**AlAsO4 (P3_121): solving for the share of As replaced by P at a wanted band gap**

Calculations with r2SCAN in VASP were used to find the share of As replaced by P at which the band gap of AlAsO4 (P3_121) is 6.25 eV, within 0.09 eV. Before these calculations, all crystal structures were relaxed with PBE. There are no runs outside 0, 33.3, 66.7 and 100 %, so intermediate settings cannot be checked.

First run, at 0 %: 4.53 eV.

Result of the first run is too low, and it was taken at the outermost setting. The search therefore continues on the only side left, with 66.7 %, giving 5.08 eV.

The change was in the right direction but too small. A run at 100 % gives 6.26 eV.

The target was 6.25 eV, and this result is within the tolerance, which ends the search.

For exactly 6.25 eV, interpolation between the runs gives about 99.7 %.